At what biaxial strain in the (001) plane does the minimum direct gap of AlSb (zinc blende) come to 1.450 eV, within 0.007 eV? Calculations with PBE in GPAW provide the answer. I could run the calculations only at the following settings: -3.6, -2.4, -1.2 and 0 %.

My first calculation was made at 0 % and gave 1.305 eV. Since the first result, taken at the outermost setting, was too low, only one direction was left to explore. The next run used -1.2 % and returned 1.362 eV. A straight line through the last two runs reaches the target at about -3.1 %. The nearest available setting is -3.6 %, and it gave 1.448 eV. The run at -3.6 % gave 1.448 eV, which meets the target of 1.450 eV.

I list the runs here in the order in which they were performed.

```
strain (%),minimum direct gap (eV)
0,1.305
-1.2,1.362
-3.6,1.448
```